The exercise asked at which pressure the change in volume per atom of SiGe (zinc blende) reached -3.303 %, within 0.200 %. Calculations with LDA in CP2K 2026.2 were used to answer it. Calculations were limited to the settings 1, 2, 3 and 4 GPa.

At 1 GPa, the first calculation gave -1.127 %. With the first run at the end of the available range and its result too high, every remaining candidate lay on one side. We took 2 GPa next and obtained -2.190 %.

Drawing a straight line through the last two results, we estimated the target at about 3.0 GPa. We ran at 3 GPa, the nearest available setting, and obtained -3.195 %. This was within the tolerance of the target, and the search ended after three runs.